For a set of 10 films that contain tantalum, a candidate with a surface energy of 0.71 J/m², within 0.09 J/m², was sought. The calculations were performed with SevenNet and SevenNet-0, one candidate at a time.

Values of the mean nearest-neighbour distance are available from earlier calculations for all candidates and are collected in the following table.

| candidate | crystal structure | film | mean nearest-neighbour distance (Å) |
|---|---|---|---|
| Ti3TaAl6Ni2(100) | P2/m | 13.5 Å | 2.55 |
| TaNbC2(11-20) | P-6m2 | 7.4 Å | 2.08 |
| ScTaO4(100) | I-4m2 | 5.9 Å | 1.94 |
| Li4TaAlO6(010) | Amm2 | 15.5 Å | 1.88 |
| TaNbP2(010) | Pmm2 | 14.9 Å | 2.51 |
| TaNb3V2C6(100) | C2/m | 13.8 Å | 2.12 |
| TaCu(10-10) | R-3m | 6.4 Å | 2.64 |
| TaGaO4(010) | Pmc2_1 | 5.0 Å | 1.96 |
| Ta2WMo(010) | Immm | 6.9 Å | 2.71 |
| Hf2TaC3(001) | I4/mmm | 20.4 Å | 2.25 |

The choice of the next candidate was based on earlier results for films that contain tantalum, according to which a larger mean nearest-neighbour distance is mostly accompanied by a higher surface energy. For TaNb3V2C6(100), the first candidate, the surface energy was calculated as 2.64 J/m². The result lay above the target. Accordingly, a candidate with a smaller mean nearest-neighbour distance was selected, namely Li4TaAlO6(010) (1.88 Å), which gave 0.47 J/m². Fitting a straight line to the last two results pointed to a mean nearest-neighbour distance of about 1.91 Å. Next was ScTaO4(100), with 1.94 Å, the nearest available. Result: 0.84 J/m². The search did not yield the wanted crystal. According to the rule followed and the results collected, its mean nearest-neighbour distance should lie between 1.88 Å and 1.94 Å. No candidate that remains untried has a mean nearest-neighbour distance in this interval. The closest result was obtained for ScTaO4(100), for which 0.84 J/m² was computed.